The target is a melting point of 2822 K for Ir (fcc), within 40 K. We calculate with r2SCAN in VASP to locate the pressure that gives it. Melting points come from a machine-learned potential, with a correction to r2SCAN. Runs are available at 0, 5, 10 and 20 GPa and at no other setting.

The first run, at 0 GPa, gives 2316 K. Because the first run sits at an extreme setting and falls short of the target, every remaining candidate lies on one side of it. The next run uses 5 GPa and yields 2624 K. The last two runs define a straight line that hits the target at about 8.2 GPa. We calculate at the nearest available setting, 10 GPa, which gives 2825 K. That meets the target of 2822 K within the tolerance, and the search stops after three runs.